Using MACE with MACE-MPA-0, runs at several values of the share of Ga replaced by Sc are made until the density of GaInCu2O4 (P-3m1) is within 0.04 g/cm³ of 5.75 g/cm³. Runs are available only at the following settings: 0, 33.3, 66.7 and 100 %.

Starting at 0 %, the calculation gives 6.02 g/cm³. A first run at the edge of the range gave too high a value. There is nothing further out to try, so the search moves inward to 33.3 %, which yields 5.78 g/cm³. This is close enough to 5.75 g/cm³, so no further runs are needed.